Screening crystals of space group R3 by elastic constant C11

Which of 9 crystals of space group R3 has an elastic constant C11 of 250.94 GPa, within 7.00 GPa? This is found by calculations with SevenNet-0 in SevenNet, one candidate at a time. For each candidate, formation energy has already been calculated. The results are given in the table.

| candidate | formation energy (eV/atom) |
|---|---|
| Sc2AlGaO6 | −2.98 |
| Sc2GaInSe6 | −1.02 |
| Sc2GaInO6 | −2.62 |
| ScGa2InO6 | −2.19 |
| MgCdSn2O6 | −1.77 |
| Mg2ZrGeO6 | −2.59 |
| MgZnSn2O6 | −1.84 |
| ScGa2InS6 | −0.82 |
| Sc2GaInS6 | −1.18 |

Earlier results for crystals of space group R3 show that those with a higher formation energy mostly have a lower elastic constant C11. This is used to guide the choice. First, ScGa2InO6 is calculated. The result is 286.58 GPa. Too high a value is found. Next comes MgCdSn2O6, whose formation energy is higher, at −1.77 eV/atom. The result is 239.88 GPa. A linear estimate points to a formation energy of about −1.87 eV/atom. Among the remaining crystals, MgZnSn2O6 is closest (−1.84 eV/atom). For it, 254.84 GPa is found. This is the crystal that was looked for, and the search ends.